Among 13 films with (010) faces, the search is for a crystal with an electron affinity of 4.9 eV, allowing 0.1 eV. Each candidate's electron affinity is computed in turn with PBEsol in the unnamed plane-wave code. The following table gives the band gap for every candidate, taken from earlier calculations.

| candidate | crystal structure | film | band gap (eV) |
|---|---|---|---|
| Sc2Ge2Te4Se(010) | Cm | 8.6 Å | 0.793 |
| Sc4AlN5(010) | Immm | 8.9 Å | 0.280 |
| Ga4CdBi4S(010) | R3m | 6.6 Å | 0.150 |
| Ag2SnTe2Se(010) | Cmc2_1 | 6.7 Å | 0.735 |
| Sc5Al5In10As4N16(010) | – | 8 Å, As at the surface | 1.056 |
| CsCN(010) | Amm2 | 8.6 Å | 4.306 |
| Ga4SbAsP2(010) | Cm | 4.0 Å | 1.517 |
| Mg3Cd2O5(010) | Immm | 4.4 Å | 1.681 |
| InTlI2(010) | – | 12 Å, Tl at the surface | 1.281 |
| SrZnO2(010) | Pnma | 8.3 Å | 1.584 |
| Cu2SiSe3(010) | Cc | 11.6 Å | 0.228 |
| FeAsSe(010) | P2_1/c | 5.8 Å | 0.180 |
| PdS2(010) | Pbca | 5.6 Å | 0.690 |

Among films with (010) faces, previous calculations indicate that a larger band gap usually goes with a smaller electron affinity. This trend informs which candidate to examine next. The search starts with Sc5Al5In10As4N16(010), which gives 4.5 eV. Since the value is too low, the next candidate should have a smaller band gap. PdS2(010), with 0.690 eV, gives 4.9 eV. This is the crystal the search was meant to find, and it took two runs to reach it.